How the shear strain between [11-20] and [1-100] must be set to reach the wanted band gap in GaInN2 (R3m)

We seek the shear strain between [11-20] and [1-100] at which GaInN2 (R3m) has a band gap of 0.52 eV (tolerance 0.01 eV). The band gap is calculated with r2SCAN, using VASP. Calculations can only be run at the following settings: 0, +1.2, +2.4 and +3.6 %.

The first run, at +3.6 %, gives 0.43 eV.

Since the first run was already at an end of the range and came out too low, all remaining settings lie on one side. +1.2 % is next and gives 0.49 eV.

A linear estimate from the last two runs puts the target near 0.0 %. We take the closest setting, 0 %, and obtain 0.52 eV.

That is close enough to the target, so we stop here.